A crystal is sought among 13 crystals that contain lead whose minimum direct gap lies within 0.1 eV of 3.3 eV. The candidates are calculated in turn with HSE06@PBE, run in GPAW. The structures used here come from an earlier relaxation with rev-vdW-DF2.

The mean atomic mass of each candidate is known beforehand. The values are:

```
candidate	structure	mean atomic mass (u)
GePbO2	P4/nmm	78.0
Pb8TeSe5S2	Pm	140.3
HgPbSe2	P3m1	141.4
Zn2Ge3Pb3O8	P4mm	68.6
PbSnS2	Pmc2_1	97.5
PbO	Pbcm	111.6
Pb2SeS	R-3m	131.4
SnPb7Se6S2	Pm	131.7
PbF2	Pnma	81.7
PbO	Pmn2_1	111.6
HgPbS2	R3m	118.0
Sn7PbO8	Cm	72.9
Pb2SeS	P4/mmm	131.4
```

For crystals that contain lead, earlier results suggest that a higher mean atomic mass usually comes with a smaller minimum direct gap, so the choice follows that trend.

We start with HgPbSe2, which gives 1.3 eV. This is too low, so a crystal with a lower mean atomic mass is taken next: PbO (Pbcm), with 111.6 u. It gives 3.2 eV. Its result lies within the tolerance, so this is the crystal that was looked for.